The aim is the biaxial strain in the (0001) plane at which NaAlO2 (R-3m) has an in-plane stress of 4.920 GPa, within 0.900 GPa. Runs with PET-OMat-S in UPET 0.3.1 are used to find it. The available settings are limited to -2.4, -1.2, +1.2 and +2.4 %.

Starting at -2.4 % gives a value of -10.268 GPa. It is known that more stretching needs more tensile stress. The value so far being too low, -1.2 % was chosen next and gave -4.896 GPa.

By a straight line through the two latest values, the target lies at about +1.0 %. At +1.2 %, the nearest setting, the result is 4.444 GPa. This lies within the tolerance of the target, so the search ends.